### Which biaxial strain in the (0001) plane gives the wanted band gap for Sc2GaInO6 (P-3m1)

Question: at which biaxial strain in the (0001) plane does the band gap of Sc2GaInO6 (P-3m1) come to 2.19 eV, within 0.03 eV? I answer it with PBEsol calculations in VASP. Runs are possible at -2, -1, 0, +1 and +2 % only.

I start at -2 %. It gives 2.44 eV. I started at one end of the available settings and the value was too high. Every remaining setting lies on one side. With -1 % the value is 2.28 eV. From a straight line through the last two runs: about -0.4 %. Next run at 0 %, the closest I can use. Result: 2.12 eV. The search ends without a match. -1 % and 0 % are neighbouring settings whose results bracket 2.19 eV, yet both miss the tolerance. I keep 0 % as the closest, at 2.12 eV. Interpolating linearly, 2.19 eV would be reached at about -0.4 %.